Finding the strain along [110] under uniaxial stress at which NbAl3 (I4/mmm) reaches a target uniaxial stress

The question is at which strain along [110] under uniaxial stress the uniaxial stress of NbAl3 (I4/mmm) reaches 4.9 GPa, within 0.6 GPa. This can be answered with calculations using PET-MAD-S 1.6 in UPET 0.3.1. The set of settings is fixed at -2, -1, +1 and +2 %, and runs outside that set are not possible.

Starting at -1 %, the calculation gives -2.9 GPa. Here it helps to recall that more stretching needs more tensile stress. The value is currently too low, so the next run uses +2 % and gives 5.2 GPa. This result is close enough to 4.9 GPa, and the search ends after two runs. Interpolated between the calculated points, the setting for exactly 4.9 GPa is roughly +1.89 %.